Searching crystals of space group Imm2 for a given density

We search 8 crystals of space group Imm2 for a density of 7.3 g/cm³, allowing 0.1 g/cm³. The candidates are calculated one after another with PET-OMat-S, using UPET 0.3.1.

The mean atomic mass of every candidate is already known and is listed below.

| candidate | mean atomic mass (u) |
|---|---|
| GeSn2Pb7 | 176.0 |
| Sn3TeSeS | 99.1 |
| Cd2SnTeSe2 | 104.8 |
| TiV3O8 | 27.4 |
| AlGa4Sb5 | 91.5 |
| Al2GaAs3 | 58.1 |
| CrWN2 | 66.0 |
| Si2Ge7Sn | 68.3 |

Earlier results for crystals of space group Imm2 show that those with a higher mean atomic mass mostly have a higher density. This guides the choice. First, TiV3O8 is calculated. The result is 4.4 g/cm³. Too low. A higher mean atomic mass should help, so the next candidate is AlGa4Sb5, with a mean atomic mass of 91.5 u. It gives 5.1 g/cm³. This is too low, so the next candidate should have a higher mean atomic mass: Cd2SnTeSe2, with 104.8 u. It gives 6.5 g/cm³. The result is below the target. We therefore turn to a crystal with a higher mean atomic mass, namely GeSn2Pb7 (176.0 u), and obtain 7.3 g/cm³. The search is therefore complete after four runs, and this crystal is the answer.